To find where the density of PbS (rock salt) equals 4.2 g/cm³ within 0.2 g/cm³, we vary the share of Pb replaced by Mg and calculate each setting with PBEsol in Quantum ESPRESSO 7.5. We compute this quantity only at 0, 25, 50, 75 and 100 %.

The search begins at 50 %, which yields 5.5 g/cm³. Being too high, this result needs a second run to indicate the direction. At 0 %, we obtain 7.7 g/cm³. From a linear estimate, the target lies at about 80 %. The nearest setting we can use is 75 %, and it yields 4.2 g/cm³. This run satisfies the tolerance and completes the search.